Calculations with PBEsol, run in Quantum ESPRESSO 7.5, are used here to find which of 16 single layers has an ionisation energy of 6.1 eV, within a tolerance of 0.1 eV, testing one candidate at a time.

Here is the band gap for each candidate, as found in earlier calculations.

\begin{tabular}{lr}
\hline
candidate & band gap (eV) \\
\hline
Pt2SnTe2Se2S2 & 1.3 \\
AlGaPBr & 0.4 \\
HgBiSe2S & 0.7 \\
SnSeO4 & 3.4 \\
NaInI4 & 1.5 \\
GePb3I8 & 2.2 \\
GeSnPb6I16 & 2.0 \\
Sb2O3 & 2.9 \\
VReTe4 & 0.7 \\
ScInSb4Se8Br2 & 1.2 \\
GaIn2Te3 & 1.6 \\
BiSb3Te4Se2 & 0.7 \\
MgNiBr3Cl & 0.8 \\
ZrHfS6 & 1.0 \\
GeO & 2.1 \\
Rb2O & 0.4 \\
\hline
\end{tabular}

The choice of candidates is guided by what earlier results show for single layers: a larger band gap usually comes with a higher ionisation energy. For GeSnPb6I16, tried first, the ionisation energy is 5.9 eV. To bring the value up toward the target, we take GeO, with a larger band gap of 2.1 eV. Its result is 5.6 eV. With GeO, the value went the wrong way despite the rule of thumb. Clearly the band gap is not the only factor, and the search continues. Since the value falls short, the search moves to GePb3I8, whose band gap of 2.2 eV is larger. It gives 6.1 eV. The target of 6.1 eV has now been reached closely enough, and this crystal ends the search after three runs.